The aim here is to find the pressure that gives MoP (WC type) a density of 7.919 g/cm³ within 0.020 g/cm³. All calculations were done with PBEsol in the unnamed code. Only 0, 4, 8 and 16 GPa can be used as settings.

Starting at 0 GPa, I obtain 7.458 g/cm³. At this point the result was too low. It is known that pressure raises the density, so the next run used 8 GPa and gave 7.700 g/cm³. A linear estimate from the last two points gives about 15.2 GPa, so I chose the nearest available setting, 16 GPa. This yields 7.921 g/cm³. The value is within the tolerance, so the search was complete after three runs.

Below, each run mentioned in the text appears in the order in which I performed it.

| pressure (GPa) | density (g/cm³) |
|---|---|
| 0 | 7.458 |
| 8 | 7.700 |
| 16 | 7.921 |